# Searching crystals that contain sodium for a given density

We have 9 crystals that contain sodium and want the one whose density is 1.319 g/cm³, give or take 0.100 g/cm³. Using PET-OMAD-S in UPET, we compute the density candidate by candidate.

We start from the known mean atomic mass of each candidate:

```
candidate	mean atomic mass (u)
NaCdSb (P4/nmm)	85.7
Na2InCuP2 (P-4m2)	47.7
NaLi3H8N4 (C2)	6.7
Na4BrF3 (Pm-3m)	28.6
Na2BrCl (P4/mmm)	40.3
NaMoO2 (R-3m)	37.7
Na4MgCd (I422)	38.1
Na6TeC (Pmmm)	34.7
NaN3 (R-3m)	16.3
```

Earlier results give a guide for crystals that contain sodium: when the mean atomic mass is higher, the density is mostly higher as well. We begin with Na2InCuP2, which gives 4.055 g/cm³. The value is too high. Going to a lower mean atomic mass, the next candidate is NaN3 at 16.3 u, giving 1.842 g/cm³. A straight line through the last two results puts the target at a mean atomic mass of about 8.9 u. Of those left, NaLi3H8N4 comes nearest (6.7 u), and it gives 1.260 g/cm³. Close enough to 1.319 g/cm³. This crystal is the one we were after.